At what biaxial strain in the (001) plane does the mean nearest-neighbour distance of Si3Ge2 (C2/m) reach 2.348 Å, to within 0.002 Å? We answer this with Tersoff calculations in LAMMPS. Since calculations could be done at -2.4, -1.2, 0, +1.2 and +2.4 % only, the question must be answered among these values.

A first calculation at +2.4 % yields 2.394 Å. Because stretching a crystal usually moves its atoms apart and the current value is too high, the search moves to 0 %. The result there is 2.373 Å. A linear estimate based on the last two results gives about −2.9 %. The closest setting available is −2.4 %, and there the result is 2.349 Å. That is close enough to 2.348 Å, and the search stops after three runs.